A prescribed uniaxial stress for Al2Au (antifluorite) and the strain along [001] under uniaxial stress required to reach it

Calculations with PBE, performed with VASP, are used to establish at which strain along [001] under uniaxial stress the uniaxial stress of Al2Au (antifluorite) comes to 0.982 GPa within 0.100 GPa. The settings open to calculation are restricted to -1.6, -0.8, +0.8 and +1.6 %.

A value of −1.085 GPa results from the first run, at −1.6 %. Because the current result is too low and more stretching needs more tensile stress, the search proceeds to +0.8 %. The value found there is 0.466 GPa. A straight line through the last two runs reaches the target at about +1.60 %. The nearest available setting is +1.6 %, which gives 0.936 GPa. This is within the tolerance, and the search ends.